**Tuning the minimum direct gap of MnPS3 (C2/m) through the biaxial strain in the (001) plane**

To see where the minimum direct gap of MnPS3 (C2/m) comes to 1.08 eV within 0.01 eV, I varied the biaxial strain in the (001) plane and calculated each case with rev-vdW-DF2 in VASP. Any run I do has to be at one of 0, +0.8, +1.6 and +2.4 %, as no other settings are possible.

At 0 %, the first result was 1.05 eV.

The value from my first run was too low, and that run had used the last setting available in that direction. That left one side only, so I tried +0.8 % and got 1.08 eV.

This is close enough to 1.08 eV, and the search ended with that run.